At which biaxial strain in the (001) plane does the strain normal to the plane of AgAu2 (Cmcm) come to -1.54 %, to within 0.10 %? This is answered here by PET-MAD-S 1.6 calculations using UPET 0.3.1. No settings other than -1, -0.5, +0.5 and +1 % are available for runs.

The initial run is carried out at -1 % and gives 1.44 %.

A value that is too high has been obtained up to this point. Given that a crystal that is stretched in a plane usually gets thinner across it, the next run is made at +0.5 %. The result is -0.77 %.

A straight line through the last two runs reaches the target at about +1.02 %. The nearest available setting, +1 %, gives -1.55 %.

The result agrees with the target, -1.54 %, to within the tolerance. The search is therefore stopped.